**The mean nearest-neighbour distance of TiO2 (I4_1/amd) as a function of pressure**

We want to find the pressure at which TiO2 (I4_1/amd) has a mean nearest-neighbour distance of 1.924 Å, to within 0.001 Å. The calculations use PBEsol in Quantum ESPRESSO 7.5. Calculations can be done at 0, 2, 4 and 6 GPa and at no other settings.

We start at 0 GPa and get 1.929 Å.

The current value is too high. From physics, pressure usually brings the atoms closer together, so the search moves on to 2 GPa. The result is 1.924 Å.

This is within tolerance: 1.924 Å at 2 GPa, found in two runs.